Among 12 crystals of space group Fm-3m, one with a longitudinal speed of sound of 3.607 km/s is sought. The tolerance is 0.100 km/s. Calculations use PET-MAD-S 1.6 in UPET 0.3.1 and cover one candidate per run.

Input data: the mean nearest-neighbour distance of each candidate, from earlier calculations.

```
candidate,mean nearest-neighbour distance (Å)
Cs2CdPbI6,3.2668
Cs2CdPbH6,2.3204
Nb3Mo,2.8311
AlPt7,2.7733
Sr6BiSbN2,2.8146
Ba2YTaO6,2.2176
Cs2NaScCl6,2.7632
HfTaIr6,2.7725
NbW3,2.7745
TaNb3,2.8714
Cs2CdPbCl6,2.8899
K2CaMgF6,2.1970
```

The choice of candidates relies on earlier results for crystals of space group Fm-3m. There, the longitudinal speed of sound mostly falls as the mean nearest-neighbour distance rises. Those with a larger mean nearest-neighbour distance mostly have a lower longitudinal speed of sound. First, Ba2YTaO6 is tried. Its longitudinal speed of sound is 5.963 km/s. Too high. The next pick is Cs2CdPbCl6, whose mean nearest-neighbour distance is larger, at 2.8899 Å. It gives 3.309 km/s. Linear estimate: mean nearest-neighbour distance of about 2.8144 Å. Nearest remaining candidate: Sr6BiSbN2, at 2.8146 Å. Result: 4.328 km/s. The target should lie near a mean nearest-neighbour distance of 2.8679 Å, by a straight line through the last two results. TaNb3 has 2.8714 Å, the nearest value left. The calculation gives 3.582 km/s. Its value meets the target of 3.607 km/s within the tolerance. The search stops with this crystal.